## Selection from crystals of space group P-6m2 that contain oxygen by minimum direct gap

For 8 crystals of space group P-6m2 that contain oxygen, the aim was to find one with a minimum direct gap of 1.014 eV, within 0.090 eV. The minimum direct gap was obtained one candidate at a time, with r2SCAN in VASP 6.6.1. Before these calculations, the structures were relaxed with PBE.

The following table lists the mean atomic mass of each candidate, as already known:

\begin{tabular}{lr}
\hline
candidate & mean atomic mass (u) \\
\hline
Li2GaInO4 & 32.80 \\
GaInAg2O4 & 58.03 \\
SiGeO4 & 27.45 \\
Na2CdSnO4 & 42.64 \\
KZn4AsO3 & 47.06 \\
KZn4PO3 & 42.18 \\
Al2CO & 20.49 \\
KZn4SbO3 & 52.26 \\
\hline
\end{tabular}

Earlier results for crystals of space group P-6m2 that contain oxygen show that those with a higher mean atomic mass mostly have a smaller minimum direct gap, and this was used to guide the choice of candidates. First, Al2CO was calculated, with a result of 2.284 eV. The result exceeded the target, and Li2GaInO4, whose mean atomic mass was 32.80 u, was chosen for its higher mean atomic mass. It gave 2.495 eV. For Li2GaInO4, the result went the wrong way, which shows that the mean atomic mass does not decide everything. The search was continued from there. To bring the result down, Na2CdSnO4 was taken next, as its mean atomic mass of 42.64 u is higher. It gave 0.961 eV. This crystal is therefore the one that was looked for, and the search was ended there.